Which of 16 crystals that contain tungsten has a formation energy of -0.860 eV/atom, within 0.040 eV/atom? Calculations with r2SCAN+D3(BJ) in VASP are run for one candidate at a time. For each candidate, earlier calculations provide the mean nearest-neighbour distance. They are summarised below.

```
candidate    structure  mean nearest-neighbour distance (Å)
TiWTe2S2          P3m1                                2.530
W2TeSe3           P3m1                                2.566
WMoTe4          Pmn2_1                                2.738
ReWTe2Se2         P3m1                                2.586
V2ReWS8           Pmm2                                2.349
W2SeS3          Pmn2_1                                2.424
TaNbW2Se7S          Pm                                2.525
TaWMo2S8            Cm                                2.405
WSnSe2S2          P3m1                                2.559
WSe3            P4/ncc                                2.345
WSnSeS3           P3m1                                2.518
Ta2WMoS8          Pmm2                                2.432
NbVReWS8          Pmm2                                2.380
W2SeS3           P-3m1                                2.427
WTeS            P6_3mc                                2.522
Hf2WMoSe3S5         Pm                                2.482
```

For crystals that contain tungsten, those with a larger mean nearest-neighbour distance have mostly shown a higher formation energy in earlier results. The choice of the next candidate follows this pattern.

For the first candidate, WTeS, the formation energy is -0.469 eV/atom.

Too high a value calls for a smaller mean nearest-neighbour distance. The candidate W2SeS3 (Pmn2_1), with 2.424 Å, is calculated next and gives -0.887 eV/atom.

This is the crystal that was looked for. No further candidate needs to be examined.